Searching crystals of space group Pmm2 for a given mean nearest-neighbour distance

The question is which of 10 crystals of space group Pmm2 has a mean nearest-neighbour distance of 2.1127 Å, within 0.0300 Å. I calculated the mean nearest-neighbour distance with LDA in VASP, one candidate at a time.

For each candidate, the mean atomic mass is already available:

```
candidate   mean atomic mass (u)
ScNbPb2O6                   64.8
La2Al3Pb                    94.3
VWC2                        64.7
Al2In2PN3                   44.6
Ru2AsSe                     89.0
BaSrHfTiO6                  54.7
Cd4Se3S                     89.8
Cu3Pd3Sb2                   94.2
YSc2InN4                    43.7
ZrHfTa2Si4                  93.0
```

The earlier results for crystals of space group Pmm2 point to a trend: a higher mean atomic mass mostly goes along with a larger mean nearest-neighbour distance. That's what guides the choice here.

Starting with Al2In2PN3, the calculated mean nearest-neighbour distance is 2.0325 Å. Since the result is below the target, I picked a crystal with a higher mean atomic mass, VWC2 with 64.7 u, and got 2.1248 Å. So the answer is VWC2, with 2.1248 Å (2.1127 Å wanted), found after two runs.